Adjusting share of Si replaced by Ge to reach a target Debye temperature for CoNi2Si6 (Immm)

Question: at which share of Si replaced by Ge does the Debye temperature of CoNi2Si6 (Immm) reach 350 K, within 8 K? Answered with MACE-MPA-0 calculations in MACE 0.3.16. Calculations can be done at 33.3, 50, 83.3 and 100 % only.

The first run, at 33.3 %, gives 404 K.

The first run used a setting at one end of the available range, and its value came out too high. Only settings on one side remain, so the next run uses 50 %. It gives 367 K.

Continuing in the same direction to 100 % gives 311 K.

The target sits between 50 % and 100 %, so 83.3 % is next. Result: 329 K.

Result of the search: no suitable setting. The neighbouring settings 50 % and 83.3 % give results on either side of 350 K, both outside the tolerance. 50 % comes closest, with 367 K. On a straight line between the two results, 350 K is reached at about 65 %.